We sought, among 9 crystals of space group P3m1, one with a maximum zone-centre phonon frequency without LO shift of 1269.2 cm⁻¹, within 10.0 cm⁻¹. The maximum zone-centre phonon frequency without LO shift was calculated for one candidate at a time, using PBE+D3(BJ) in VASP. For each candidate, the table below lists the mean nearest-neighbour distance from earlier calculations.

| candidate | mean nearest-neighbour distance (Å) |
|---|---|
| AlGaSbAs | 2.5138 |
| In2SbAs | 2.6994 |
| BaAlGeH | 2.1470 |
| Ga2SbAs | 2.5151 |
| ScInCS | 2.2152 |
| HfSn3Se6S2 | 2.6680 |
| ZnSnS3 | 2.4457 |
| Al2SbAs | 2.5159 |
| W2Se3S | 2.4943 |

The choice of the next candidate was based on earlier results for crystals of space group P3m1, in which a larger mean nearest-neighbour distance mostly accompanies a lower maximum zone-centre phonon frequency without LO shift.

1. Starting with In2SbAs, we obtain a maximum zone-centre phonon frequency without LO shift of 202.7 cm⁻¹.
2. The result falls short of the target. Moving to a smaller mean nearest-neighbour distance, we calculated BaAlGeH (2.1470 Å) and obtained 1270.6 cm⁻¹.

This crystal is therefore the one sought, and the search ended after two runs.